Using PBE in VASP, the maximum atomic spin moment of 13 crystals of space group Immm that contain cobalt is calculated one candidate at a time until one lies within 0.10 μB of 1.51 μB. Earlier calculations give the volume per atom for every candidate, as shown in the following table.

| candidate | volume per atom (Å³) |
|---|---|
| Lu6Co2Sn | 23.4 |
| Co2Rh | 12.2 |
| Sc3Co4Ge4 | 15.0 |
| Y6MnCoSn | 25.7 |
| Mn3Co4Ge4 | 13.5 |
| Fe2CoPt | 12.8 |
| Mg4CoO5 | 9.6 |
| Sc6InCo2 | 20.4 |
| Y3Ga8CoRh2 | 18.1 |
| La3Co4Ge4 | 19.1 |
| YGa6Co4Ni2 | 13.7 |
| ZrTl6Co6 | 17.6 |
| Lu6AlCo2 | 22.6 |

Since earlier results for crystals of space group Immm that contain cobalt mostly pair a larger volume per atom with a smaller maximum atomic spin moment, the candidates are chosen accordingly. A first calculation for Lu6Co2Sn gives 0.00 μB. Being below the target, this calls for a smaller volume per atom. ZrTl6Co6, at 17.6 Å³, gives 1.50 μB. This result lies within the tolerance, so this crystal is the one looked for.